Finding the strain along [100] under uniaxial stress that gives CrMoBiSb3 (Pm) a chosen volume per atom

At what strain along [100] under uniaxial stress does the volume per atom of CrMoBiSb3 (Pm) come to 24.08 Å³, give or take 0.01 Å³? This search answers the question with MACE-MPA-0 calculations run in MACE. Runs are available at -2.4, -1.2, 0, +1.2 and +2.4 % and at no other settings.

A first calculation at +2.4 % returns 24.30 Å³.
The value obtained so far is too high. Since stretching a crystal usually gives it more volume, the next run uses +1.2 %, which gives 24.22 Å³.
A straight line through the last two runs reaches the target at about -0.9 %. The nearest available setting is -1.2 %, which gives 24.08 Å³.
This is within the tolerance, so the search is complete.